This section follows a search through 9 crystals that contain silicon for a Debye temperature of 408 K, with a tolerance of 10 K, where each candidate was calculated in turn with PBEsol in the unnamed plane-wave code.

Previous calculations supply the volume per atom for all candidates, listed in the table that follows.

\begin{tabular}{lrr}
\hline
candidate & structure & volume per atom (Å³) \\
\hline
SiGe4 & R-3m & 22.17 \\
NbWSi3Ge & P4mm & 14.24 \\
PdSi & Pnma & 14.53 \\
V2Mo2Si7Ge & Cm & 13.11 \\
Al2Ga2SiO8 & C2/m & 10.16 \\
Zr2AlSi2 & Immm & 16.89 \\
TaNiSi & half-Heusler & 14.72 \\
ZrCo6Si6 & P6/mmm & 11.71 \\
Fe8Si7Ge & R3 & 10.84 \\
\hline
\end{tabular}

Earlier results for crystals that contain silicon show that those with a larger volume per atom mostly have a lower Debye temperature, and this guided the choice of candidates. The first candidate is TaNiSi, whose Debye temperature comes out as 382 K. As the result falls short of the target, NbWSi3Ge, with a smaller volume per atom of 14.24 Å³, is calculated next and gives 589 K. The value is too high, which points to a crystal with a larger volume per atom, and PdSi, whose volume per atom is 14.53 Å³, yields 404 K. The value is close enough to 408 K to identify this crystal as the one sought, after three runs.